## Determination of the pressure at which ZnHgSeS (P3m1) attains a prescribed lattice parameter a

The pressure at which the lattice parameter a of ZnHgSeS (P3m1) attains 4.0761 Å, to within 0.0010 Å, is to be determined. For this purpose, calculations are carried out with Stillinger-Weber using LAMMPS. The settings open to calculation are restricted to 0, 0.5, 1 and 1.5 GPa.

A value of 4.0467 Å results from the first run, at 1.5 GPa. The value obtained so far is too low. Since pressure usually shortens the lattice parameters, the next run is made at 0.5 GPa, which gives 4.0659 Å. A straight line drawn through the last two points meets the target at about −0.03 GPa. The next run is carried out at the nearest available setting, 0 GPa, with the result 4.0756 Å. Since this falls within the tolerance, the search is complete, three runs having been made.

For reference, the runs are summarised below in the sequence in which they were made.

\begin{tabular}{lr}
\hline
pressure (GPa) & a (Å) \\
\hline
1.5 & 4.0467 \\
0.5 & 4.0659 \\
0 & 4.0756 \\
\hline
\end{tabular}